This search asks which of 13 films with (11-20) faces reaches an ionisation energy of 7.2 eV, within 0.1 eV. We use PBE in CP2K 2026.2 and calculate one candidate at a time. Keep in mind that a different method, PBEsol, was used to relax the crystal structures before these calculations were done.

For each candidate, the band gap is known from previous calculations. These values are collected here.

```
candidate,crystal structure,film,band gap (eV)
Pb5TeSe2S2(11-20),R-3m,8.6 Å,1.13
SiGe2Sn(11-20),P3m1,"6.2 Å, H-capped",1.89
Ti2SiO3(11-20),–,"8 Å, Si at the surface",0.37
Al2O3(11-20),R-3,7.2 Å,3.59
CdPb3Te4(11-20),R-3m,6.7 Å,0.25
Al2GaInSb4(11-20),R3m,11.0 Å,0.53
ScAlO3(11-20),R3c,7.6 Å,3.72
Sc5Al3In2N10(11-20),–,"8 Å, In at the surface",0.30
Al2AsP(11-20),P3m1,5.9 Å,1.08
La2SeO2(11-20),P-3m1,8.1 Å,2.15
BN(11-20),wurtzite,5.1 Å,3.93
Sc2TeSeO(11-20),R3m,5.5 Å,1.36
SiGe2C(11-20),P3m1,3.5 Å,0.45
```

To choose among the candidates, we relied on a trend seen in earlier results for films with (11-20) faces: a larger band gap mostly goes with a higher ionisation energy.

We start with Al2AsP(11-20). Its ionisation energy is 5.7 eV. Since we are below the target, we look for a larger band gap. For Al2O3(11-20) it is 3.59 eV, and the result is 7.2 eV. So this is the crystal that was sought, and the search ends at this point.